The question was at which pressure the maximum zone-centre phonon frequency without LO shift of ScCu2 (I4/mmm) would be 285 cm⁻¹, with a tolerance of 2 cm⁻¹. It was answered by runs with PBEsol in GPAW 26.7.0. The runs were restricted to the following settings: 0, 5, 10 and 15 GPa.

The first run, at 0 GPa, gave 266 cm⁻¹. At the outermost setting, the first run had returned a value below the target. The search continued on the one remaining side with 10 GPa, which gave 299 cm⁻¹.

The straight line through the two most recent results crossed the target near 5.8 GPa. At 5 GPa, the nearest available setting, the result was 284 cm⁻¹. With this value inside the tolerance, the search was complete after three runs.